## Matching a prescribed Fermi velocity within a set of crystals that contain manganese

One at a time, 12 crystals that contain manganese are calculated with PBE in GPAW until one gives a Fermi velocity of 2.6 ×10⁵ m/s within 0.1 ×10⁵ m/s.

From earlier calculations, the mean nearest-neighbour distance of every candidate is already known and is given in the following table.

| candidate | mean nearest-neighbour distance (Å) |
|---|---|
| MnNi2Si (Heusler) | 2.4687 |
| MnAg2Si (Heusler) | 2.7673 |
| MnNiPI (P3m1) | 2.4737 |
| MnCdNiAg (P4mm) | 2.7225 |
| MnFe3 (P2/m) | 2.4331 |
| Mn3Si (Cu3Au type) | 2.5398 |
| NbMn2Al (Heusler) | 2.5977 |
| MnZn3 (Cu3Au type) | 2.6940 |
| VMnSb2 (P-3m1) | 2.7177 |
| MnFe2Ni (P2/m) | 2.4732 |
| Mn2CdHg (Heusler) | 2.8434 |
| MnPd (R-3m) | 2.6999 |

The choice of candidates relies on a trend from earlier results for crystals that contain manganese: a larger mean nearest-neighbour distance mostly goes with a higher Fermi velocity. Starting with MnZn3 yields 5.0 ×10⁵ m/s. Since the value is too high, MnNi2Si is tried next, having a smaller mean nearest-neighbour distance of 2.4687 Å. It yields 4.0 ×10⁵ m/s. Next is MnFe3, whose mean nearest-neighbour distance of 2.4331 Å is smaller. Its result is 2.6 ×10⁵ m/s. This identifies the crystal sought, which concludes the search.